The task is to find the strain along [001] under uniaxial stress at which AlAgB4C4 (P2/m) has a volume per atom of 9.62 Å³. A result within 0.01 Å³ counts. We use PBE in GPAW. We can only run the calculation at a fixed set of settings. These are -1, -0.5, 0, +0.5 and +1 %.

Our starting point is 0 %. There the value is 9.67 Å³. Physics tells us that stretching a crystal usually gives it more volume. The value is too high, so we step to −1 %. The result is 9.61 Å³. That is within the tolerance, so the search ends. If we interpolate between runs, the exact value of 9.62 Å³ falls at about −0.833 %.